Picking out one of the crystals that contain scandium by its density

Which of these 9 crystals that contain scandium has a density of 3.291 g/cm³, within 0.200 g/cm³? I calculated the density one candidate at a time with PET-OMAD-S in UPET.

The candidates, with their mean atomic mass, which is known already:

```
candidate           mean atomic mass (u)
Sc2ZrAs2Se2 (Pmmm)                    70
ScInAu2 (Heusler)                    138
ScVO4 (Cmcm)                          27
ScInN2 (I4_1/amd)                     47
ScBN2 (P3m1)                          21
ScPO4 (I4_1/amd)                      23
ScAl2Ga3N6 (P-4m2)                    33
Lu2ScAlO6 (P4/mmm)                    52
ScAl2InN4 (Pm)                        34
```

Past results on crystals that contain scandium point one way. A higher mean atomic mass usually comes with a higher density, and that helps decide what to try. First candidate: Sc2ZrAs2Se2. Its density comes out at 5.306 g/cm³. That's too high, so next is a crystal with a lower mean atomic mass: ScInN2, at 47 u. It gives 6.552 g/cm³. Against the rule of thumb, ScInN2 moved away from the target. Mean atomic mass is a guide, not the whole story. To come down, we choose ScBN2, whose mean atomic mass is lower, at 21 u. Its result is 3.490 g/cm³. This result fits, so this crystal is the answer and the search ends.